## Locating the thickness of a film with (001) faces at which LiAlO2 (P4_12_12) attains a target mean nearest-neighbour distance

Using VASP at the PBEsol level, we search for the thickness of a film with (001) faces at which LiAlO2 (P4_12_12) attains a mean nearest-neighbour distance of 1.735 Å, to within 0.002 Å. No settings other than 4.7, 6.3, 7.8 and 9.4 Å were included in the calculations.

A first run is performed at 7.8 Å and gives 1.759 Å.

This exceeds the target, and a single run does not indicate the direction of change, so a second run is performed at 4.7 Å, giving 1.736 Å.

The result agrees with 1.735 Å to within the tolerance, so the search ends here, after two runs in total.